The question is which share of Si replaced by Ga gives V3Si (Pm-3n) a volume per atom of 13.38 Å³, to within 0.05 Å³. I answered it with MACE-MPA-0 calculations in MACE. Runs are only available at 0, 25, 50, 75 and 100 %.

I started at 100 % and got 13.66 Å³. The value from the first run, at the edge of the available settings, is too high. That leaves one direction only, and 75 % gives 13.36 Å³. This is within the tolerance, and the search is done.